I look among 10 crystals of three elements for one with a band gap of 3.0 eV, to within 0.1 eV. Each candidate is calculated in turn with PBEsol in SIESTA. I collect the formation energy of each candidate from earlier calculations in the table below.

```
candidate,formation energy (eV/atom)
SrCuSb (P6_3/mmc),-0.71
YSc2N3 (P-3m1),-2.21
HgPtPb4 (I422),-0.09
Al2RuN3 (Pmmn),-0.87
LaWN3 (R3c),-1.40
Hf3SnS8 (I-42m),-1.32
CaLiBi (half-Heusler),-0.73
Li2AgGe (F-43m),-0.35
Ca3Zr2O7 (I4/mmm),-3.26
Rb2PdF6 (Fm-3m),-2.27
```

For crystals of three elements, earlier results suggest that the band gap is mostly smaller where the formation energy is higher. I pick candidates on that basis.

Run 1 is Rb2PdF6, giving 2.2 eV. That is below the target. I move to a lower formation energy and take Ca3Zr2O7 (-3.26 eV/atom), which gives 3.0 eV. This crystal meets the target of 3.0 eV, and the search is over.